**Which of the crystals that contain beryllium had the volume per atom we wanted**

Among 10 crystals that contain beryllium, we looked for a crystal whose volume per atom came to 20.30 Å³, to within 0.70 Å³, running PBE in VASP for one candidate at a time.

This was the mean atomic mass we already knew for each candidate:

| candidate | structure | mean atomic mass (u) |
|---|---|---|
| BeSn3 | Cu3Au type | 91.3 |
| Be3Se2O | P6_3/mmc | 33.5 |
| ZnBe2Te3 | P3m1 | 77.7 |
| BeCd2S3 | P6/mmm | 55.0 |
| Be2SbCl | Cmmm | 43.8 |
| CaBe2 | I4/mmm | 19.4 |
| MgBeTe3 | Cm | 83.2 |
| Be4C | I422 | 9.6 |
| Be2CdS3 | P6/mmm | 37.8 |
| Be2Co | P-3m1 | 25.7 |

For crystals that contain beryllium, earlier results suggested that when the mean atomic mass was higher, the volume per atom was mostly larger too. That steered the choice. We started with Be3Se2O, which gave 13.16 Å³. With the result below the target, we chose BeCd2S3, which had a higher mean atomic mass at 55.0 u, and got 23.86 Å³. Joining the last two results with a straight line, we put the target at a mean atomic mass of roughly 47.8 u. We took Be2SbCl, the closest one left at 43.8 u, and got 20.29 Å³. That matched 20.30 Å³, which made this the crystal we had been after.